**Searching over the biaxial strain in the (100) plane for a chosen mean nearest-neighbour distance of BaSr2Ru3O9 (P4/mmm)**

Using PBEsol in VASP 6.6.1, I searched for the biaxial strain in the (100) plane at which BaSr2Ru3O9 (P4/mmm) has a mean nearest-neighbour distance of 2.1195 Å, within 0.0010 Å. Settings other than -1.6, -0.8, 0 and +0.8 % could not be run, so only those values are covered.

First try: −0.8 %, which gives 2.1116 Å.

The value so far is too low. Since stretching a crystal usually moves its atoms apart, the next setting to try is 0 %, which gave 2.1192 Å. With that, the target is met within tolerance and no further runs are needed.